### Reaching a wanted volume per atom in AuPd (R-3m) by adjusting the biaxial strain in the (0001) plane

Using vdW-DF-cx in SIESTA, we search for the biaxial strain in the (0001) plane at which the volume per atom of AuPd (R-3m) equals 15.981 Å³ to within 0.020 Å³. The calculations, however, can be carried out only at -0.5, 0, +0.5 and +1 %, so any answer has to come from among these settings.

We begin at 0 %, where the calculation yields 16.029 Å³. To correct a value that is too high, we use the fact that stretching a crystal usually gives it more volume. It points to -0.5 % as the next setting, for which we find 15.946 Å³. The target of 15.981 Å³ falls between the results for -0.5 % and 0 %, two adjacent settings, and neither is close enough to count. We therefore report the closer one, -0.5 %, with 15.946 Å³, and note that a linear estimate puts the target at about -0.29 %.